**Biaxial strain in the (001) plane required for a given volume per atom of MgZn3Te4 (Amm2)**

Calculations with r2SCAN in GPAW 26.7.0 determine which biaxial strain in the (001) plane brings the volume per atom of MgZn3Te4 (Amm2) to 29.857 Å³, within 0.030 Å³. The settings at which a run can be performed are -0.75, 0, +0.75 and +1.5 %, and no intermediate values are available.

Run 1 is made at 0 %. Result: 29.658 Å³. With the result too low, the search turns to the side indicated by physics: stretching a crystal usually gives it more volume. Accordingly, +0.75 % is run next and returns 29.849 Å³. The value is within the tolerance. The search ends.